Using ABINIT with PBE, we search for the strain along [001] under uniaxial stress that gives ScSnSe2I (I-4m2) a mean nearest-neighbour distance of 2.7868 Å, accepting any result within 0.0009 Å of this value. Only the settings 0, +1, +2 and +3 % are admissible in the runs, which means that the search proceeds over these values alone.

The search opens with a run at +3 %, which gives 2.7984 Å.

As the current result is too high and stretching a crystal usually moves its atoms apart, the search continues on the side this indicates, with +1 %. That run gives 2.7864 Å.

That is close enough to the target, so the search stops at this point, having taken two runs.